The question is at which biaxial strain in the (0001) plane the mean nearest-neighbour distance of Al2AsP (P3m1) reaches 2.4056 Å, within 0.0010 Å. I answered it with PBEsol calculations in VASP. I can only run it at -0.75, 0, +0.75 and +1.5 %.

At 0 %, the first result is 2.3960 Å. The current value is too low. The relevant fact here is that stretching a crystal usually moves its atoms apart. Following it, the next setting is +1.5 %. That run gives 2.4080 Å. The target is bracketed by 0 % and +1.5 %. A run at +0.75 %, between the two, gives 2.4020 Å. The target of 2.4056 Å lies between the results for +0.75 % and +1.5 %. These two are neighbouring settings. Neither result is within the tolerance. The closer one is +1.5 %, with 2.4080 Å. A straight line between the two results would reach the target at about +1.20 %.